Target for AlN (wurtzite): band gap of 3.72 eV, tolerance 0.01 eV. The setting varied is strain along [11-20] under uniaxial stress. Calculations use WC in FLEUR MaX-R8.1. The crystal structures used here had been relaxed with PBE. The available settings are 0, +1.2, +2.4 and +3.6 %, and no others can be run.

First run at 0 % gives 3.98 eV. Run one sat at the edge of the available settings and came out too high. With one side left to search, +1.2 % is next. Result: 3.89 eV.

Drawing a line through the last two results gives about +3.5 %. At +3.6 % the result is 3.72 eV. Close enough to the target of 3.72 eV. Search finished.

All runs described above are listed below in the order they were made.

```
strain (%)  band gap (eV)
0                    3.98
1.2                  3.89
3.6                  3.72
```